We have 13 crystals that contain silicon, and we want to find one with a minimum direct gap of 2.136 eV, within 0.200 eV. The minimum direct gap is calculated with PBE in Quantum ESPRESSO 7.5, one candidate at a time. Before we begin, it helps to look at the formation energy of each candidate. The values come from earlier calculations and are shown below.

```
candidate   structure  formation energy (eV/atom)
Si3Sn             R3m                      0.1437
ZrHf2SiO8          P2                     -3.1714
Si3GeSn2N8         C2                     -0.3480
Si6GeSn            Cm                      0.0851
ZrSi2N4            Pm                     -0.9998
Ca2SiCO6          R32                     -2.4744
SiC2             P3m1                      0.2486
SiO2             C2/c                     -2.7978
Na4SiCO6           C2                     -1.8919
CaSc2Si2O8      P-3c1                     -3.1139
ScAlSi2O7          C2                     -2.9719
SiSb2O7        P6_3/m                     -1.4480
HfSi3O8            P2                     -2.6774
```

Let us use what is already known about crystals that contain silicon. For these crystals, earlier results show that a higher formation energy mostly comes with a smaller minimum direct gap, and this helps us decide which candidate to try.

First we take SiO2, for which the minimum direct gap is 5.619 eV. Since the value exceeds the target, the next candidate should have a higher formation energy. The calculation for Si6GeSn, whose formation energy is 0.0851 eV/atom, gives 0.642 eV. A linear estimate from the last two results suggests a formation energy of about -0.7803 eV/atom. Among the crystals still left, ZrSi2N4 is nearest, at -0.9998 eV/atom. Its result is 2.259 eV. This matches the target of 2.136 eV, so this crystal is the one we were looking for. The search took three runs.